The aim of this search is to find the strain along [0001] under uniaxial stress at which the uniaxial stress of TaV2MoO6 (R3) reaches 1.175 GPa, within 0.200 GPa. Each setting is checked by a calculation with PBE in VASP. No runs can be made between the listed settings, which are -1, -0.5, +0.5 and +1 %.

The initial run is made at −0.5 % and returns −1.068 GPa.

It is known that more stretching needs more tensile stress. With the value so far too low, the workflow continues on the side this indicates and calculates +0.5 %, which yields 1.077 GPa.

This meets the target within the allowed tolerance, and the search ends with two runs in total.